The task is to find, among 9 films that contain arsenic, one with an ionisation energy of 5.468 eV, within 0.020 eV. Candidates are calculated one by one with PBE in CP2K 2026.2. Before these calculations, the structures had been relaxed with PBEsol.

For each candidate, the band gap is known from earlier calculations. The table shows these values.

```
candidate        crystal structure    film  band gap (eV)
Ga3Sb2As(100)                I-4m2   4.2 Å            0.8
LiAsSe2(110)                  C2/m   5.4 Å            0.4
AlGaIn3As5(010)                 Cm   8.4 Å            1.0
RbYCdAs2(010)               Cmc2_1  15.0 Å            0.4
In3As2N(11-20)                P3m1   6.0 Å            0.4
Mg2AsI(11-20)                 P3m1   8.2 Å            1.2
AlInAsP(11-20)                 R3m   8.2 Å            1.3
Al2BAs3(11-20)                P3m1   7.6 Å            0.8
In3SbAsP(11-20)               P3m1   4.4 Å            1.5
```

For films that contain arsenic, band gap and ionisation energy mostly rise together in earlier results. A larger band gap thus points to a higher ionisation energy. This rule is limited to films that contain arsenic.

The first candidate is In3As2N(11-20). Its ionisation energy comes out at 4.849 eV. Below target. We move to a larger band gap and calculate Ga3Sb2As(100), at 0.8 eV. This gives 4.798 eV. Contrary to the rule of thumb, Ga3Sb2As(100) moved the result away from the target. The band gap does not account for everything. More candidates follow. Since the result is too low, the next choice is AlInAsP(11-20), with a larger band gap of 1.3 eV. The calculation gives 5.462 eV. The result matches the target within the tolerance. The search ends with this crystal after three runs.